At what biaxial strain in the (111) plane does PbS (rock salt) reach a volume per atom of 25.8 Å³, to within 0.1 Å³? To find out, we run r2SCAN0 calculations in VASP 6.6.1 at several settings. The settings available for a run are -2, -1, 0, +1 and +2 %, and nothing in between.

At 0 %, the first calculation comes out at 26.4 Å³.
Running −1 % next gives 26.2 Å³. This setting was chosen because the value was too high and stretching a crystal usually gives it more volume.
Going by a straight line through the two latest results, the target should be at roughly −3.0 %. So we take −2 %, the nearest available, and obtain 25.8 Å³.
This meets the target within the tolerance. The search took three runs in total.